For ZrHf2S6 (single layer), we look for the biaxial strain in its plane at which the band gap comes to 0.778 eV, allowing a deviation of 0.030 eV. Each run uses PBEsol in VASP. Calculations are available only at the following settings: -2, -1, 0, +1 and +2 %.

A first calculation at 0 % returns 1.056 eV. This is too high. With one point we cannot tell which way to go, so a second run is made at −1 %. It gives 0.926 eV.

A straight line through the last two runs reaches the target at about −2.1 %. The nearest available setting is −2 %, which gives 0.788 eV. Here the result meets the target within the tolerance, and the search is complete after three runs.